## Selecting from crystals that contain aluminium by band gap

We look for a crystal with a band gap of 3.36 eV within 0.10 eV among 11 crystals that contain aluminium. Each candidate gets its own LDA calculation in VASP 6.6.1.

We start from the formation energy of the candidates, which earlier calculations provide and the following table shows.

```
candidate    structure  formation energy (eV/atom)
AlGa3As2N2        Cmm2                      −0.359
YAl3N4          I4/mmm                      −1.427
Al2SeO2         I4/mmm                      −2.147
AlCo6W          P4/mmm                      −0.242
ScAl3N4          P-43m                      −1.688
NbAlSiGeO8       I-4m2                      −2.780
BaAlGeH           P3m1                      −0.640
Al2InBAs4          R3m                      −0.078
AlInCu2SeS3         P1                      −0.694
Al4GaAs5          Imm2                      −0.434
ScAl2GaN4           Pm                      −1.497
```

Earlier results for crystals that contain aluminium show that those with a higher formation energy mostly have a smaller band gap. We use this to guide the choice.

The first candidate is YAl3N4, and its band gap comes out as 1.96 eV.

We need a lower formation energy and take Al2SeO2, with −2.147 eV/atom. It returns 0.00 eV.

Al2SeO2 goes against the rule of thumb and moves away from the target. The formation energy alone does not decide, and we go on. Since the value is too low, we choose NbAlSiGeO8, with a lower formation energy of −2.780 eV/atom, and obtain 3.42 eV.

With this the target 3.36 eV is reached, and this crystal is our answer. The search uses three runs.